The aim is to find the pressure at which HgTe (rock salt) has a lattice parameter a of 5.900 Å, to within 0.006 Å. The runs use WC in GPAW 26.7.0. The settings available for the runs are 0, 1, 2, 3 and 4 GPa, and no others.

The first run, at 0 GPa, gives 6.016 Å. The value so far is too high. Since pressure usually shortens the lattice parameters, we move to 2 GPa, which gives 5.954 Å. A straight line through the last two runs reaches the target at about 3.7 GPa. The nearest available setting is 4 GPa, which gives 5.901 Å. This is within the tolerance, so the search ends here.